### The Young's modulus of crystals that contain magnesium: selection of a crystal with the wanted value

From 9 crystals that contain magnesium, a crystal with a Young's modulus of 174.1 GPa, within 4.0 GPa, is to be found. Candidates are calculated singly with MACE-MPA-0 in MACE 0.3.16. Values of formation energy already calculated for the candidates are collected in the following table.

| candidate | formation energy (eV/atom) |
|---|---|
| Sr2MgNb2PbO9 (P-3m1) | -2.742 |
| Mg2Zn2SeS3 (P3m1) | -1.086 |
| MgTaZnRe (F-43m) | 0.079 |
| Mg2SiH2O5 (Imm2) | -2.423 |
| La2MgZrO6 (P2_1/c) | -3.450 |
| Mg2AlIn3O8 (R-3m) | -2.252 |
| Mg3ZnCd2O6 (P1) | -2.001 |
| MgAl2Ga (I-4m2) | -0.018 |
| MgTiN2 (I-42d) | -1.287 |

Earlier results for crystals that contain magnesium show that those with a higher formation energy mostly have a lower Young's modulus. This is used to guide the choice of candidates.

1. Mg2SiH2O5 is calculated first, giving 70.8 GPa.
2. This is too low, so a crystal with a lower formation energy is taken next: La2MgZrO6, with -3.450 eV/atom. It gives 172.7 GPa.

The crystal sought is thus identified after two runs.